Here we look for a crystal among 11 crystals of space group P-3m1 with a basal-plane phonon-limited electron mobility at 300 K of 36 cm²/(V s), within 6 cm²/(V s), calculating the basal-plane phonon-limited electron mobility at 300 K with r2SCAN in VASP candidate by candidate. For the mobility, the bands were fitted to HSE06 in VASP, and the electron–phonon couplings come from a GGA in Quantum ESPRESSO.

Here are the candidates together with their effective electron mass, as found in earlier calculations.

<table>
<tr><th>candidate</th><th>electron mass (mₑ)</th></tr>
<tr><td>Ti2CN4</td><td>1.1</td></tr>
<tr><td>Zr2CN4</td><td>0.7</td></tr>
<tr><td>SrAl2C2</td><td>0.4</td></tr>
<tr><td>SrCa2Te3</td><td>0.4</td></tr>
<tr><td>SrAg2S2</td><td>0.2</td></tr>
<tr><td>SrCa2Se3</td><td>0.4</td></tr>
<tr><td>SrMg2Sb2</td><td>0.3</td></tr>
<tr><td>SrCa2N2</td><td>0.3</td></tr>
<tr><td>Sr3SeS2</td><td>0.4</td></tr>
<tr><td>SrCa2Sb2</td><td>0.6</td></tr>
<tr><td>SrCa2P2</td><td>0.7</td></tr>
</table>

Among crystals of space group P-3m1, a larger effective electron mass has mostly gone with a lower basal-plane phonon-limited electron mobility at 300 K in earlier results. That is a useful guide for picking the next candidate.

The search starts with SrCa2N2, which gives 142 cm²/(V s).

To bring the value down, a crystal with a larger effective electron mass is needed. SrCa2P2, with an effective electron mass of 0.7 mₑ, gives 33 cm²/(V s).

That is close enough to 36 cm²/(V s), which makes this the crystal the search was after.